Calculations with HSE06@PBE, run in GPAW, are used here to find the thickness of a hydrogen-capped film with (0001) faces that brings the minimum direct gap of Si (P6_3/mmc) to 2.47 eV within 0.03 eV. The atoms sit where a prior relaxation with PBEsol placed them. Not every setting is open to calculation. Runs can be carried out at 6.3, 9.5, 12.6 and 15.8 Å only.

At 9.5 Å, the starting point, the result is 2.17 eV. Since the result falls short and one run cannot tell the direction, another run at 15.8 Å is made. The result is 1.94 eV. The last step went the wrong way, so the next run is on the other side, at 6.3 Å. It gives 2.49 eV. This lands close enough to the target of 2.47 eV, and the search stops there.